Crystals that contain silicon screened for a target density

The goal is a density of 10.003 g/cm³, within 0.300 g/cm³, and the candidates are 12 crystals that contain silicon. Calculations with PBEsol in VASP 6.6.1 are done for one candidate at a time. For each candidate, the mean atomic mass is already known and is given in the following table.

\begin{tabular}{lr}
\hline
candidate & mean atomic mass (u) \\
\hline
TaNbSi (Ima2) & 101 \\
Mn3FeSi4 (R3) & 42 \\
TaSi2BiO8 (I-4m2) & 48 \\
Mg3Si2Ge2SnN8 (P1) & 32 \\
Si8SnC3 (Cm) & 32 \\
HgSiH2O4 (Pm) & 37 \\
YInSi2O7 (C2) & 34 \\
TaSi2 (I4/mmm) & 79 \\
WSiO4 (F-43m) & 46 \\
Ru3Mo3SiGe2 (P-6) & 85 \\
HfTa3Si4 (Pm) & 104 \\
Mn2GaCo4Si (P4/mmm) & 55 \\
\hline
\end{tabular}

In earlier results for crystals that contain silicon, the mean atomic mass and the density mostly rise together, so that a higher mean atomic mass tends to mean a higher density. The candidates are picked with this in mind. The first candidate is Mn3FeSi4, and its density comes out at 6.264 g/cm³. That is too low. A candidate with a higher mean atomic mass is needed, so TaSi2 (79 u) comes next and gives 9.102 g/cm³. A linear estimate puts the target at a mean atomic mass of about 91 u. Of the remaining crystals, Ru3Mo3SiGe2 comes closest with 85 u, and its calculation gives 9.838 g/cm³. This is the crystal the search was looking for.